We want to find the strain along [001] under uniaxial stress at which Si8GeSn6C (Cm) has a mean nearest-neighbour distance of 2.362 Å, within 0.001 Å. The runs are done with PET-OMat-S, using UPET. We should keep in mind that runs can only be made at the following settings: 0, +0.8, +1.6 and +2.4 %.

The first calculation is done at 0 %. It gives 2.359 Å. The value so far is too low. Since stretching a crystal usually moves its atoms apart, the next setting should lie on the side this indicates, and so we take +1.6 %, which gives 2.365 Å. A straight line through the last two runs reaches the target at about +0.80 %. The nearest available setting is +0.8 %, and it gives 2.362 Å. This is within the tolerance, and the search is complete after three runs.